**Biaxial strain in the (010) plane as a handle on the mean nearest-neighbour distance of Ta5Ag3 (C2/m)**

We look for the biaxial strain in the (010) plane that gives Ta5Ag3 (C2/m) a mean nearest-neighbour distance of 2.6719 Å, within 0.0020 Å, using PBEsol calculations in Quantum ESPRESSO. Keep in mind that calculations are possible at -0.8, 0, +0.8 and +1.6 % only.

We start at 0 % and obtain 2.6884 Å. So far the result is too high, and it is known that stretching a crystal usually moves its atoms apart. The search therefore continues with −0.8 % and obtains 2.6713 Å.

With this, the result is within the tolerance and we stop after two runs. If one interpolates between the runs, 2.6719 Å itself falls at about −0.772 %.